## Worked example: finding the thickness of a film with (11-20) faces at which RuO3 (P6_322) reaches a chosen mean nearest-neighbour distance

In this exercise we ask at which thickness of a film with (11-20) faces the mean nearest-neighbour distance of RuO3 (P6_322) reaches 1.7913 Å, within 0.0030 Å. We answer it with PBEsol calculations in the unnamed plane-wave code. Only the settings 4.7, 7.1, 9.4 and 11.8 Å are open to us, so we work with these.

At 11.8 Å, the first calculation gives 1.8224 Å.

We began at one end of the range and got a value above the target. The search can only continue in one direction now. Trying 9.4 Å gives 1.8095 Å.

The direction was right, so we continue further, to 4.7 Å. The result is 1.7536 Å.

Now the target is bracketed by 4.7 Å and 9.4 Å. We pick 7.1 Å, between the two, and get 1.7902 Å.

The run at 7.1 Å gives 1.7902 Å, which meets the target of 1.7913 Å. In all, the search needed four runs.